Search among films that contain selenium for a given ionisation energy

I want to find which of the 14 films that contain selenium reaches an ionisation energy of 5.619 eV, within 0.070 eV. To answer this I calculate one candidate at a time with r2SCAN in VASP. The table below lists the band gap of each candidate from earlier calculations.

<table>
<tr><th>candidate</th><th>crystal structure</th><th>film</th><th>band gap (eV)</th></tr>
<tr><td>MgCd2Te2Se(010)</td><td>Cm</td><td>11.2 Å</td><td>2.136</td></tr>
<tr><td>MgZn3CdSe5(100)</td><td>Imm2</td><td>4.1 Å</td><td>2.629</td></tr>
<tr><td>SnPbSe2(11-20)</td><td>R-3m</td><td>13.0 Å</td><td>0.921</td></tr>
<tr><td>ZnCd4Te4Se(11-20)</td><td>R3m</td><td>6.7 Å</td><td>1.881</td></tr>
<tr><td>SnPb4Se3S2(11-20)</td><td>R-3m</td><td>8.5 Å</td><td>1.163</td></tr>
<tr><td>CdHg2Te2Se(11-20)</td><td>P3m1</td><td>4.6 Å</td><td>1.784</td></tr>
<tr><td>Cd2SeS(11-20)</td><td>P3m1</td><td>6.3 Å</td><td>2.278</td></tr>
<tr><td>GeSnSeS(11-20)</td><td>R3m</td><td>6.0 Å</td><td>0.942</td></tr>
<tr><td>TlSe(101)</td><td>I4/mcm</td><td>5.4 Å</td><td>1.167</td></tr>
<tr><td>MgSe(110)</td><td>zinc blende</td><td>6.3 Å</td><td>3.173</td></tr>
<tr><td>Mg3SnPb2Se6(010)</td><td>C2/m</td><td>12.4 Å</td><td>1.159</td></tr>
<tr><td>MgZnSeS(11-20)</td><td>P3m1</td><td>4.0 Å</td><td>3.545</td></tr>
<tr><td>Sc2GeTe3Se(010)</td><td>Imm2</td><td>11.6 Å</td><td>0.565</td></tr>
<tr><td>LiGaSe2(110)</td><td>I-42d</td><td>8.3 Å</td><td>2.864</td></tr>
</table>

Among films that contain selenium, a larger band gap has mostly gone with a higher ionisation energy in earlier results, so I chose the next candidate on that basis.

For GeSnSeS(11-20), the first candidate, I get 5.085 eV.

Since the result is below the target, I picked a crystal with a larger band gap: CdHg2Te2Se(11-20), at 1.784 eV. It gives 5.432 eV.

A straight line through the last two results puts the target at a band gap of about 2.238 eV. Of the remaining candidates, Cd2SeS(11-20) comes nearest (2.278 eV), and it gives 6.183 eV.

Linear estimate from the last two results: a band gap of about 1.907 eV. Nearest remaining candidate: ZnCd4Te4Se(11-20), with 1.881 eV. Result: 5.574 eV.

This is the crystal I was looking for, so the search ends here.